## Using shear strain ε_xy to adjust the energy above the undeformed crystal of MgTe (zinc blende)

Calculations with LDA in the unnamed code are used to answer one question: at which shear strain ε_xy does MgTe (zinc blende) reach an energy above the undeformed crystal of 1.4 meV/atom, within 0.1 meV/atom? Not every setting can be computed. The runs are limited to +0.29, +0.57, +0.86, +1.14, +1.43, +1.71 and +2 %.

The first run, at +0.29 %, gives 0.1 meV/atom. Here the result is too low. Since the energy rises as the crystal is deformed further, we can tell where to look rather than guess. The next run uses +0.86 %, and it yields 0.5 meV/atom. We moved in the right direction, but not far enough. So we continue to +1.14 %, which gives 0.9 meV/atom. That step brought us closer but did not reach the target. We go on to +1.43 % and obtain 1.4 meV/atom. We are now within the tolerance, and the search is complete.